## Search among crystals of space group P4/mmm for a target Young's modulus

Task: find which of 13 crystals of space group P4/mmm has a Young's modulus of 350.94 GPa, within 10.00 GPa. The Young's modulus is calculated for one candidate at a time with PET-OMAD-S in UPET. For each candidate, the volume per atom from earlier calculations is as follows.

\begin{tabular}{lr}
\hline
candidate & volume per atom (Å³) \\
\hline
Li2PbSbN & 17.8 \\
Rb2IBr & 44.7 \\
Sc2CuRu & 16.1 \\
ZrTaC2 & 11.7 \\
Ta2PtW & 16.4 \\
PdPt & 14.7 \\
K2PdBr4 & 33.1 \\
TiRu2Si & 13.1 \\
ZrHf3N4 & 11.5 \\
LiMgPt6 & 14.5 \\
Mg2AgAu & 17.4 \\
GePbSe2 & 25.3 \\
In2Pt8Bi & 17.2 \\
\hline
\end{tabular}

For crystals of space group P4/mmm, earlier results link a larger volume per atom to a mostly lower Young's modulus. The next candidate is chosen on that basis.

Starting with PdPt, the calculated Young's modulus is 155.31 GPa. This is too low, so a crystal with a smaller volume per atom is next: ZrHf3N4, with 11.5 Å³. It gives 381.45 GPa. Linear estimate from the last two points: volume per atom about 11.9 Å³. The closest remaining candidate is ZrTaC2, at 11.7 Å³, which yields 402.67 GPa. The value for ZrTaC2 went the wrong way, which shows that volume per atom is not all that counts. The search proceeds. Since the result is above target, LiMgPt6 is chosen for its larger volume per atom of 14.5 Å³. It gives 224.92 GPa. By a linear estimate the target corresponds to a volume per atom of about 12.5 Å³. The nearest remaining candidate, TiRu2Si (13.1 Å³), gives 345.46 GPa. This crystal meets the target, and no further candidates need to be checked.